The task is to find the shear strain between [1-100] and [11-20] for which the band gap of Al4TeSe2S (P3m1) equals 0.31 eV, allowing 0.01 eV. Runs are done with PBEsol+D3 in GPAW 26.7.0. Before these runs the structures were relaxed with a different method, PBE+D3(BJ). Possible settings for the runs: 0, +0.75, +1.5 and +2.25 % only.

Began at +1.5 % and got 0.38 eV.

That is above the target. With only one point the direction is unclear, so a second run at 0 %, giving 0.51 eV.

A straight line through the last two runs reaches the target at about +2.31 %. Nearest available setting is +2.25 %, which gives 0.31 eV.

This is close enough to 0.31 eV, so the search ends here, after three runs.